Among 16 crystals that contain tin, a crystal with an effective hole mass of 2.243 mₑ, within 0.080 mₑ, is sought. Candidates are calculated one after another with LAK, using VASP. The crystal structures had been relaxed with PBEsol beforehand. The table below lists the band gap of each candidate, as obtained in earlier calculations.

| candidate | band gap (eV) |
|---|---|
| Sn2Se3S (C2) | 1.95 |
| Si5SnC6 (P3m1) | 1.63 |
| HfTiSn2O6 (Amm2) | 2.30 |
| HfSi2SnO8 (I-4m2) | 4.01 |
| HfSnPb2O6 (Amm2) | 3.05 |
| TiSnS4 (Imma) | 0.47 |
| TiSnSe4 (I-4) | 0.96 |
| SiGeSn2O8 (Cmmm) | 2.47 |
| ZrHf2SnO8 (Immm) | 3.51 |
| TiSnSe4 (P222_1) | 1.26 |
| HfSnO4 (Pmmm) | 3.00 |
| BaHfTiSnO6 (F-43m) | 2.83 |
| SnPb2TeS2 (Imm2) | 0.42 |
| SnSiO4 (P2) | 2.95 |
| Mg2GeSnO6 (R3) | 4.22 |
| HfSnO3 (cubic perovskite) | 2.35 |

The choice of the next candidate is guided by earlier results for crystals that contain tin, in which a larger band gap is mostly accompanied by a larger effective hole mass.

The first calculation concerns TiSnSe4 (I-4). Its effective hole mass comes out at 0.618 mₑ. To bring the result up, a candidate with a larger band gap is needed. The next calculation is for HfTiSn2O6, with a band gap of 2.30 eV, and gives 0.520 mₑ. The value for HfTiSn2O6 lies further from the target than before, although the rule of thumb suggested otherwise. Factors other than the band gap therefore play a role. The search is continued. Since the value falls short of the target, the next candidate should have a larger band gap. The calculation for ZrHf2SnO8, whose band gap is 3.51 eV, gives 1.855 mₑ. On a linear estimate from the last two results, the target corresponds to a band gap of about 3.86 eV. The nearest remaining candidate is HfSi2SnO8, with 4.01 eV. It gives 2.268 mₑ. With this result inside the tolerance, the search identifies this crystal as the one sought.